Finding the pressure that gives Nb3Sn (Pm-3n) a target density

At what pressure does Nb3Sn (Pm-3n) reach a density of 9.144 g/cm³, within 0.020 g/cm³? I worked it out with r2SCAN calculations in the unnamed plane-wave code. Runs are only possible at 0, 3, 6 and 9 GPa, so I'll stick to those.

My first run was at 0 GPa, which gives 8.841 g/cm³. At this point the value is too low. Since pressure raises the density, I moved to 6 GPa, which gave 9.142 g/cm³. Since this is within the tolerance, I ended the search here.